Screening crystals that contain selenium by density

Task: among 13 crystals that contain selenium, find one with a density of 5.09 g/cm³ to within 0.10 g/cm³. Candidates are calculated one after another with PET-OMat-S in UPET. For guidance, the mean atomic mass of each candidate, already known:

| candidate | structure | mean atomic mass (u) |
|---|---|---|
| Sn3Se2S | Immm | 91 |
| Pb2TeSe | P-4m2 | 155 |
| BePbSeS | Pmm2 | 82 |
| MgPbSe2 | R-3m | 97 |
| Mg2Cd2Te3Se | C2 | 92 |
| SnSe2 | I-42d | 92 |
| Cu5Se2S3 | R3m | 57 |
| MgZn3SeS3 | R3m | 49 |
| Cu2SeO | P-4m2 | 56 |
| La2ScAlSe6 | Fm-3m | 82 |
| Cd3Te2Se | P-6m2 | 112 |
| Pb6TeSe3S2 | P2 | 139 |
| Mg2SeS | P-4m2 | 40 |

Among crystals that contain selenium, a higher mean atomic mass mostly goes with a higher density in earlier results. We use that to guide the choice.

1. Starting with La2ScAlSe6: 5.39 g/cm³.
2. Too high, so we chose Cu5Se2S3, with a lower mean atomic mass of 57 u. It gives 5.06 g/cm³.

That settles it: this is the crystal we were looking for.